This section finds the biaxial strain in the (010) plane at which Al2GaP3 (Cc) has a band gap of 1.290 eV, within 0.010 eV. The runs use LDA in GPAW. Before these calculations, the structures were relaxed with PBE. Values can be obtained at 0, +1.2, +2.4 and +3.6 %, but not in between.

A first run is made at 0 %. The result is 1.520 eV. Too high a result at the end of the range leaves only one direction open. The first run gave such a result. The next run therefore uses +1.2 %. It yields 1.454 eV.

A straight line through the last two points crosses the target at about +4.2 %. The run at +3.6 %, the nearest setting, gives 1.288 eV. With 1.288 eV at +3.6 %, the target of 1.290 eV is reached.